Which of 12 crystals that contain silver has an elastic constant C44 of 25 GPa, within 3 GPa? Elastic constant C44 is calculated for one candidate at a time with PBE in the unnamed plane-wave code. For each candidate, the volume per atom from earlier calculations is listed below.

```
candidate            volume per atom (Å³)
AgHF2 (R-3m)                         15.0
InAgS2 (I-42d)                       25.2
In4Ag (I4/mmm)                       25.0
ZnIn2Ag (Heusler)                    22.0
CdAg2GeSe4 (I-42m)                   27.3
MgScTlAg (F-43m)                     21.1
AgNbO3 (Fd-3m)                       14.5
TiAlAg (P3m1)                        16.9
AlCuAg (I4mm)                        14.8
InNi2Ag (P4/mmm)                     14.8
CuAgSn (I4/mmm)                      19.0
La2TlCdAg4 (P4/mmm)                  24.2
```

Earlier results for crystals that contain silver show that those with a larger volume per atom mostly have a lower elastic constant C44. This guides the choice of candidates. First calculated: ZnIn2Ag, with an elastic constant C44 of 4 GPa. Below target. A candidate with a smaller volume per atom is taken: TiAlAg, volume per atom = 16.9 Å³, giving 27 GPa. The result matches 25 GPa, so this crystal is the one sought. The search ends after two runs.